Task: find the pressure at which the Fermi velocity of TiAl (WC type) reaches 3.02 ×10⁵ m/s, within 0.01 ×10⁵ m/s. Calculations use PBE in Elk 10.4.9. The input structures had already been relaxed using PBEsol. Results can be obtained only for 0, 4, 8 and 12 GPa.

We begin at 0 GPa and get 2.95 ×10⁵ m/s.

Too low on the first run, which used an end setting. The remaining settings all lie on one side. Next: 4 GPa. Result: 3.02 ×10⁵ m/s. That meets the target of 3.02 ×10⁵ m/s within the tolerance. No further runs are needed.